**Which biaxial strain in the (100) plane gives RuSn2 (I4/mcm) the wanted maximum zone-centre phonon frequency without LO shift**

Target: a maximum zone-centre phonon frequency without LO shift of 228.74 cm⁻¹ for RuSn2 (I4/mcm), within 1.00 cm⁻¹. The biaxial strain in the (100) plane is varied. Runs use PBEsol in the unnamed plane-wave code. Runs are available only at -1.6, -0.8, 0, +0.8 and +1.6 %.

First run: −0.8 %, giving 241.94 cm⁻¹. The value is above the target. With one run the direction is not known, so the second run is at −1.6 %. Result: 248.43 cm⁻¹. By a straight line through the last two results, the target lies near +0.83 %. So the next run is at +0.8 %. It gives 229.03 cm⁻¹. This meets the target of 228.74 cm⁻¹. No further runs.